Calculations with PBE (unnamed code) were run on one candidate after the other to find which of 14 crystals of four elements has an effective electron mass of 0.137 mₑ, with a tolerance of 0.030 mₑ. Each candidate's band gap has been obtained in earlier calculations. The values are summarised in the following table.

```
candidate    structure  band gap (eV)
Al2InAs2P         Imm2            1.3
Y2Sc3GaN6         C2/m            0.5
Al2GaInN4           Cm            1.8
MgPb2Te2Se       P-3m1            0.5
ZnAl6SiN8           Pm            3.4
Sr3ZrSn2O9       P-3m1            2.8
Zn3Cd4HgSe8         Cm            0.4
MgGeSn2O6           R3            1.9
YAlGaN3           P3m1            1.1
ZnGaTlO4           R3m            0.4
Be2CdHgS4         P3m1            1.1
Mg2Zn2TeSe3       P3m1            0.7
ZrHfSi2O8           Pm            4.2
Cs2Ge2I3Cl3      P-4m2            0.8
```

Since, for crystals of four elements, a larger band gap has mostly been found together with a larger effective electron mass, this trend served as a guide for the choice.

For ZnAl6SiN8, the first candidate, the result is 0.298 mₑ.

Too high. A crystal with a smaller band gap is chosen, Sr3ZrSn2O9 (2.8 eV), and gives 0.326 mₑ.

This step, to Sr3ZrSn2O9, took the result away from the target despite the rule of thumb, and the band gap is therefore not all that matters. As the value is above the target, MgGeSn2O6 is chosen next for its smaller band gap of 1.9 eV, and it gives 0.796 mₑ.

Against the expectation from the band gap, MgGeSn2O6 moves the result away from the target, showing that other factors matter as well. As the value is above the target, ZnGaTlO4 is chosen next for its smaller band gap of 0.4 eV, and it gives 0.111 mₑ.

The search thus ends with this crystal, which meets the target within the tolerance.